At which biaxial strain in the (001) plane does the density of Sc4InB2N7 (Cm) reach 4.161 g/cm³, to within 0.005 g/cm³? Calculations with PBE in VASP can answer that. Runs are possible at -1, -0.5, 0, +0.5 and +1 %, and at no other settings.

A first calculation is made at 0 %. It returns 4.150 g/cm³. It is well established that stretching a crystal usually lowers its density. Given that the current value is too low, -0.5 % is the natural next choice, and it yields 4.174 g/cm³. The two neighbouring settings -0.5 % and 0 % straddle the target of 4.161 g/cm³, but neither result is close enough to count. The smaller miss belongs to 0 %, with 4.150 g/cm³. Joining the two results with a straight line puts the target at about -0.23 %.